The task is to find, among 11 crystals that contain chlorine, a crystal whose band gap is 1.215 eV within 0.200 eV. Each candidate is computed in turn with HSE06@PBE in GPAW 26.7.0. All geometries come from an earlier relaxation with PBEsol. The candidates, with their known mean atomic mass, are:

| candidate | structure | mean atomic mass (u) |
|---|---|---|
| Ag4BN2Cl | P4/mmm | 63 |
| CdSnPbCl6 | P312 | 72 |
| Cs2Ca2BrCl5 | Cmmm | 60 |
| KPbCl3 | cubic perovskite | 71 |
| NaAgCl2 | P4/mmm | 50 |
| Sr2CN2Cl2 | C2/m | 41 |
| SrClF | P4/nmm | 47 |
| Na2PtCl6 | Fm-3m | 50 |
| CsNa3Cl4 | Pm-3m | 43 |
| Cs2AlInBr4Cl2 | I4/mmm | 80 |
| CsNaGeCl6 | F-43m | 49 |

Here we rely on earlier results for crystals that contain chlorine, in which a higher mean atomic mass mostly goes together with a smaller band gap.

A first calculation on Na2PtCl6 returns 2.994 eV.

Too high, then. Next is Ag4BN2Cl, whose mean atomic mass of 63 u is higher, and it yields 1.099 eV.

That result matches the target of 1.215 eV, and the search stops after two runs.